Which of 9 crystals that contain germanium has a transverse speed of sound of 7.042 km/s, within 0.070 km/s, is examined here with PBEsol in the unnamed code, the transverse speed of sound being calculated for one candidate at a time. The volume per atom of each candidate, known from earlier calculations, is listed in the following table.

```
candidate,structure,volume per atom (Å³)
BaAlGe,P-6m2,27.476
Si14GeSn,P-42m,20.941
Mg2SiGeP4,I-4,21.315
Ge7Sn,Cm,24.250
Si7GeC8,Pm,10.522
Si4GeSnN8,Pm,11.694
Co4SiGe3,R3,11.568
BaSrGe2O6,Fm-3m,11.494
TiMoGe,P-62m,15.387
```

The choice of candidates was guided by earlier results for crystals that contain germanium, according to which those with a larger volume per atom mostly show a lower transverse speed of sound.

The first candidate is BaAlGe, for which a transverse speed of sound of 2.758 km/s is obtained.

The value is too low, and Si7GeC8, having a smaller volume per atom of 10.522 Å³, is therefore examined. It gives 7.082 km/s.

This crystal is therefore the one that was sought, and the search was concluded after two runs.